# Tuning the volume per atom of GeSn2C (P-4m2) by pressure

At which pressure does GeSn2C (P-4m2) have a volume per atom of 20.9 Å³? Tolerance 0.1 Å³. Runs use r2SCAN in the unnamed plane-wave code. We can compute at 0, 2, 4 and 6 GPa and at no other settings.

Run 1, at 0 GPa, gives 21.9 Å³. 2 GPa is next, because pressure lowers the volume per atom and the value so far is too high. It gives 21.4 Å³. A line through the last two points hits the target near 4.0 GPa. Closest option is 4 GPa. Got 20.9 Å³. This meets the target of 20.9 Å³. Done after three runs.

The runs above, listed in order:

```
pressure (GPa),volume per atom (Å³)
0,21.9
2,21.4
4,20.9
```